Target: minimum direct gap of AlN (zinc blende) equal to 3.99 eV within 0.01 eV, varying shear strain ε_xy. Method PBEsol, code unnamed. The setting can only take the values 0, +0.29, +0.57, +0.86, +1.14, +1.43, +1.71 and +2 %.

The initial calculation at 0 % gives 4.06 eV. Result of the first run is too high, and it was taken at the outermost setting. The search therefore continues on the only side left, with +0.86 %, giving 3.98 eV. The target was 3.99 eV, and this result is within the tolerance, which ends the search. Interpolated between the runs, 3.99 eV exactly corresponds to about +0.752 %.